The question is at which thickness of a film with (100) faces the density of states near the Fermi level of Hf3Ge2 (P4/mbm) reaches 0.793 states/eV per atom, within 0.020 states/eV per atom. We answer it with PBEsol calculations in Quantum ESPRESSO. For this question, the choice is limited to 3.5, 7.1, 10.6 and 14.2 Å, since those are the only settings at which runs are possible.

The first run, at 3.5 Å, gives 1.409 states/eV per atom. Starting from an extreme setting, the first result was too high. Settings on that side are exhausted by definition, so we move inward to 10.6 Å. The result there is 0.867 states/eV per atom. Since the last step moved toward the target without reaching it, we go further, to 14.2 Å, and obtain 0.805 states/eV per atom. This is acceptably close to the target of 0.793 states/eV per atom, so the search is complete.